We look for a crystal with a Fermi velocity of 4.2 ×10⁵ m/s, give or take 0.2 ×10⁵ m/s, among 12 crystals that contain manganese. The calculations use vdW-DF-cx in SIESTA and are done for one candidate at a time.

To guide the search, we use the mean atomic mass of each candidate, which is already available:

| candidate | mean atomic mass (u) |
|---|---|
| MnNiSb (half-Heusler) | 78.46 |
| MnNiPdPt (Pmmm) | 103.78 |
| MnAuSb (half-Heusler) | 124.56 |
| MnFeCoPd (Pmmm) | 69.03 |
| Mn2NiPt (Pmmm) | 90.91 |
| MnAu2 (I4/mmm) | 149.63 |
| MnCo (CsCl type) | 56.94 |
| MnPtSb (half-Heusler) | 123.93 |
| V2MnFe (P4/mmm) | 53.17 |
| V2MnRu (P4/mmm) | 64.47 |
| VMn (CsCl type) | 52.94 |
| MnNi (CsCl type) | 56.82 |

We can be guided by a trend seen before in crystals that contain manganese: those with a higher mean atomic mass mostly have a higher Fermi velocity.

We start with MnNi. The calculation gives 3.5 ×10⁵ m/s. The result is below the target. The next candidate should have a higher mean atomic mass, so we take MnFeCoPd (69.03 u) and obtain 3.1 ×10⁵ m/s. Here the guide fails, since MnFeCoPd moved away from the target. The mean atomic mass is only part of the story, so we keep searching. Since the value is too low, we look for a higher mean atomic mass. Mn2NiPt, at 90.91 u, gives 4.0 ×10⁵ m/s. This crystal meets the requirement, and we stop here after three runs.